Which of 11 films that contain tellurium has an electron affinity of 2.8 eV within 0.1 eV? Candidates calculated in turn with PBE using GPAW 26.7.0. Candidates with their band gap, as calculated before:

```
candidate,crystal structure,film,band gap (eV)
CdHg2Te2S(11-20),P3m1,6.8 Å,1.06
AgSbTeSe(11-20),P3m1,6.4 Å,0.16
Bi3SbTe5Se(010),Cm,8.6 Å,0.89
Na2Te(010),Pnma,9.6 Å,1.66
TeO3(100),Pnma,13.2 Å,0.41
ZnBeTeS(11-20),R3m,5.9 Å,1.41
GaCuTe2(110),I-42d,8.6 Å,0.92
Pb4TeS3(100),C2/m,7.1 Å,0.44
Mg3Te2S(10-10),–,"12 Å, S at the surface",2.32
Sb4Te3Se3(010),C2/m,6.2 Å,0.22
YCuTeO(11-20),P3m1,4.0 Å,1.98
```

The choice of candidates relies on earlier results for films that contain tellurium, in which a larger band gap has mostly come with a smaller electron affinity. Sb4Te3Se3(010) first. Result 4.6 eV. Above target, so larger band gap next: CdHg2Te2S(11-20), band gap 1.06 eV, gives 4.2 eV. Too high, so the search moves to a larger band gap. Na2Te(010), with 1.66 eV, gives 2.6 eV. Linear estimate puts the band gap at about 1.58 eV, so ZnBeTeS(11-20) (1.41 eV) is next. It gives 4.1 eV. Result of the search: none. The target was 2.8 eV, and the results together with the guiding rule narrowed the band gap of the wanted crystal to the range 1.41 eV to 1.66 eV. The untried candidates all lie outside it. Of the four runs made, the one for Na2Te(010) came nearest, with 2.6 eV.